Objective: find the biaxial strain in the (010) plane at which the density of states near the Fermi level of TiNbV2Si4 (Pmmm) reaches 0.603 states/eV per atom within 0.007 states/eV per atom. Each run is a PBEsol calculation in VASP. Runs are available only at the following settings: -2, -1, 0, +1 and +2 %.

Run 1, at 0 %: 0.669 states/eV per atom. Since the value exceeds the target and a single point gives no slope, a run at −1 % follows. Result: 0.630 states/eV per atom. A straight line through the two most recent results crosses the target at approximately −1.7 %. Calculated at −2 %: 0.602 states/eV per atom. The search is terminated: the tolerance is satisfied after three runs.

Runs, in chronological order:

| strain (%) | DOS within 0.2 eV of the Fermi level (states/eV per atom) |
|---|---|
| 0 | 0.669 |
| −1 | 0.630 |
| −2 | 0.602 |